### How the mean nearest-neighbour distance of ZrSiC2 (P3m1) depends on biaxial strain in the (0001) plane

I ran LDA in CP2K 2026.2 to find the biaxial strain in the (0001) plane at which ZrSiC2 (P3m1) reaches a mean nearest-neighbour distance of 1.959 Å. The tolerance was 0.001 Å. Any run would have to use one of -2, -1, 0, +1 and +2 %.

At +2 %, the first result is 1.970 Å. Right now the value is too high. Since stretching a crystal usually moves its atoms apart, I moved to 0 %. The value there is 1.963 Å. A straight line through the last two runs reaches the target at about -1.1 %. The nearest available setting is -1 %, which gives 1.960 Å. This one is within the tolerance. The search is finished.